For Ga3InN4 (P3m1), we look for the strain along [0001] under uniaxial stress that brings the mean nearest-neighbour distance to 1.978 Å, allowing a tolerance of 0.001 Å. Each run is a PET-OMat-S calculation in UPET. Keep in mind that runs are possible at -3, -2, -1 and 0 % and at no other settings.

At 0 %, the first calculation yields 1.985 Å.

We know that stretching a crystal usually moves its atoms apart. With the current value too high, this points to -1 % as the next setting, and the run there gives 1.978 Å. Since this falls within the tolerance, the search ends after two runs.